At what thickness of a film with (001) faces does the net spin moment per atom of Fe (bcc) come to 2.607 μB, within 0.010 μB? To find out, we ran optB88-vdW calculations in VASP 6.6.1 at several settings. The crystal structures used here had been relaxed beforehand with PBEsol. The calculations can only be carried out at 5.6, 7, 8.4 and 9.8 Å, so the answer has to come from among these settings.

A first run at 9.8 Å comes out at 2.379 μB. Since the extreme setting we began with gave a value that was too low, the search could only proceed in one direction. Running 7 Å next gave 2.512 μB. Since the last run approached the target without reaching it, we move on to 5.6 Å and obtain 2.608 μB. That is close enough to the target of 2.607 μB, and no further runs are needed.

Here is the full list of runs from this page, kept in the order we ran them.

<table>
<tr><th>thickness (Å)</th><th>net moment per atom (μB)</th></tr>
<tr><td>9.8</td><td>2.379</td></tr>
<tr><td>7</td><td>2.512</td></tr>
<tr><td>5.6</td><td>2.608</td></tr>
</table>